For TiSi2O6 (C222), I'm looking for the biaxial strain in the (100) plane that gives a mean nearest-neighbour distance of 1.635 Å ± 0.001 Å, using rigid-ion Morse in LAMMPS 22 Jul 2025. For this check, the available settings are -2.4, -1.2, 0, +1.2 and +2.4 %, so the answer has to come from one of those.

Run 1 at -2.4 % comes out at 1.612 Å. Stretching a crystal usually moves its atoms apart. Given that the value is too low, 0 % is the sensible next setting, and it gives 1.623 Å.

Drawing a straight line through the last two results puts the target near +2.6 %. I ran the nearest setting, +2.4 %, and got 1.634 Å. That is within the tolerance, so the search stops here.